### Tuning the density of SiGe11 (P3m1) by strain along [11-20] under uniaxial stress

The density of SiGe11 (P3m1) is to reach 4.81 g/cm³, within 0.01 g/cm³, by a suitable choice of strain along [11-20] under uniaxial stress. Calculations with PBE in the unnamed plane-wave code find it. The available settings are limited to -1.5, -0.75, 0, +0.75 and +1.5 %.

We begin at 0 % and obtain 4.86 g/cm³. The value is too high. We know that stretching a crystal usually lowers its density, so +1.5 % is the setting to try, and it yields 4.81 g/cm³. Close enough to 4.81 g/cm³, within the tolerance. Done.